Among 11 sheets that contain selenium, I wanted one with a minimum direct gap of 0.58 eV, to within 0.04 eV. The minimum direct gap was calculated with vdW-DF-C09 in SIESTA for one candidate at a time. The mean nearest-neighbour distance of each candidate is already known from earlier calculations, and I list it in the table below.

\begin{tabular}{lrr}
\hline
candidate & form & mean nearest-neighbour distance (Å) \\
\hline
WMoSe4 & single layer & 2.550 \\
Mo2Te3Se & single layer & 2.646 \\
PtSe2 & 2 layers & 2.538 \\
GeBi2Te3Se & single layer & 2.998 \\
ZrHf2Se3S3 & 2 layers & 2.578 \\
InSbTe2Se & 2 layers & 2.945 \\
ZrSeS & 3 layers & 2.601 \\
BiSbSe3 & turned 180°, Se over Sb & 2.881 \\
GeSe & single layer & 2.562 \\
GeBi2Te2Se2 & single layer & 2.931 \\
MoSe2 & 3 layers & 2.547 \\
\hline
\end{tabular}

Among sheets that contain selenium, a larger mean nearest-neighbour distance has mostly gone with a smaller minimum direct gap in earlier results, so I let that guide which candidate to try.

The search starts at MoSe2, whose minimum direct gap is 1.47 eV. Too high. I moved to InSbTe2Se, whose mean nearest-neighbour distance is larger at 2.945 Å, and got 0.35 eV. The linear estimate from the last two points gives a mean nearest-neighbour distance of about 2.863 Å. Of the remaining crystals, BiSbSe3 comes closest at 2.881 Å, with 0.51 eV. Too low. I moved to Mo2Te3Se, whose mean nearest-neighbour distance is smaller at 2.646 Å, and got 1.18 eV. After four runs, the search ends without a match. Going by the results so far and the rule I used to pick candidates, the crystal I am after should have a mean nearest-neighbour distance between 2.646 Å and 2.881 Å, but none of the untried candidates falls in that range. The closest I got was BiSbSe3, at 0.51 eV.